The transverse strain of SiO2 (P6_422) and the strain along [1-100] under uniaxial stress needed to reach a given value

We now ask at which strain along [1-100] under uniaxial stress the transverse strain of SiO2 (P6_422) reaches 0.415 %, to within 0.050 %, and we answer this with calculations using BKS in LAMMPS. Here the choice is limited: a run can be performed at -1.5, -0.75, +0.75 and +1.5 %, and at no other setting.

Our first run is made at -1.5 % and returns 0.525 %. To correct a value that is too high, we use the fact that a crystal that is stretched in one direction usually shrinks across it. It points to -0.75 % as the next setting, for which we find 0.263 %. No available setting meets the target of 0.415 %. It lies between the results for -1.5 % and -0.75 %, which are neighbours, but both miss the tolerance. Of these, -1.5 % comes closest with 0.525 %, and linear interpolation places the target at about -1.19 %.